We want the transverse strain of HfSe2 (CdI2 type) at -0.35 %, within 0.03 %. Calculations with rVV10 in VASP 6.6.1 tell us which strain along [1-100] under uniaxial stress achieves this. We restrict the search to -1.6, -0.8, +0.8 and +1.6 %, since these are the only settings at which a run is possible.

At +0.8 %, our first run yields -0.18 %.

The value so far is too high. Since a crystal that is stretched in one direction usually shrinks across it, we move to +1.6 %, which gives -0.34 %. We are now within the tolerance, so no further run is needed. The search takes two runs in total.